Calculations with PET-MAD-S 1.6, performed in UPET, are used to determine the biaxial strain in the (0001) plane at which AlBN2 (P3m1) attains a density of 3.439 g/cm³, within 0.010 g/cm³. The admissible settings for a run are limited to -2, -1, 0, +1 and +2 %.

The initial run is made at -1 % and gives 3.386 g/cm³.

At this stage the result was too low. It is known that stretching a crystal usually lowers its density. Accordingly, the search moved to -2 %, where the calculated value was 3.445 g/cm³.

This satisfies the tolerance. In total the search comprised two runs.